This record follows a search for the pressure that brings the mean nearest-neighbour distance of GeTe (R3m) to 2.8031 Å, within 0.0010 Å. All runs used LDA in GPAW. Results can be looked up for the settings 0, 1.5, 3 and 4.5 GPa, but not for any intermediate setting.

At 0 GPa, the first run gives 2.8103 Å. We know that pressure usually brings the atoms closer together. With the value too high, the next run uses 3 GPa and gives 2.7947 Å.

The last two runs, joined by a straight line, point to about 1.4 GPa. The nearest available setting is 1.5 GPa. It gives 2.8024 Å. The result lies within the tolerance, and no further runs are needed.